The aim is to identify which of 12 crystals that contain zinc has a band gap of 5.1 eV, within 0.1 eV. The band gap is calculated for one candidate at a time, using HSE06@PBE in GPAW 26.7.0. The crystal structures used in these calculations had previously been relaxed with PBE. Each candidate is listed below together with its mean atomic mass, which is already known.

```json
[
  {"candidate": "MgZnCd2Te3Se", "structure": "Pm", "mean atomic mass (u)": 97.03},
  {"candidate": "Zn3BeTe4", "structure": "Cm", "mean atomic mass (u)": 89.44},
  {"candidate": "ZnCd3Te2S2", "structure": "Pm", "mean atomic mass (u)": 90.24},
  {"candidate": "Mg3ZnSe4", "structure": "P-43m", "mean atomic mass (u)": 56.77},
  {"candidate": "Ba3Zn3As2TeO14", "structure": "P321", "mean atomic mass (u)": 48.24},
  {"candidate": "Zn3CdTeSe2S", "structure": "Cmm2", "mean atomic mass (u)": 78.27},
  {"candidate": "ZnCd2TeSe2", "structure": "Imm2", "mean atomic mass (u)": 95.96},
  {"candidate": "ZnPbSeS", "structure": "Pmm2", "mean atomic mass (u)": 95.90},
  {"candidate": "ZnCdSnPb2Se5", "structure": "Cm", "mean atomic mass (u)": 110.58},
  {"candidate": "ZnSe", "structure": "wurtzite", "mean atomic mass (u)": 72.18},
  {"candidate": "Mg2ZnCdS4", "structure": "Pm", "mean atomic mass (u)": 44.33},
  {"candidate": "Mg4ZnO5", "structure": "R-3m", "mean atomic mass (u)": 24.26}
]
```

For crystals that contain zinc, previous results indicate that the band gap is mostly smaller where the mean atomic mass is higher. The next candidate is chosen on this basis.

1. The first candidate is Mg2ZnCdS4, whose band gap comes out as 3.2 eV.
2. Since the result falls short of the target, the next candidate should have a lower mean atomic mass. Mg4ZnO5, at 24.26 u, is selected and yields 5.0 eV.

The value agrees with the target of 5.1 eV within the tolerance, so this crystal is the one being looked for.